# Choosing the pressure that gives TaW2Mo2C5 (P3m1) a target change in volume per atom

We want the pressure that brings the change in volume per atom of TaW2Mo2C5 (P3m1) to -1.20 %, with a tolerance of 0.06 %. To find it, we run calculations with r2SCAN in the unnamed code at several settings. Only the settings 1.5, 3, 4.5 and 6 GPa are open to us, so we work with these.

The first run, at 3 GPa, gives -0.81 %. The value is above the target, but a single run does not show the direction. A second run at 4.5 GPa gives -1.20 %. We are done. At 4.5 GPa the result is -1.20 %, close enough to the target of -1.20 %, after two runs in total.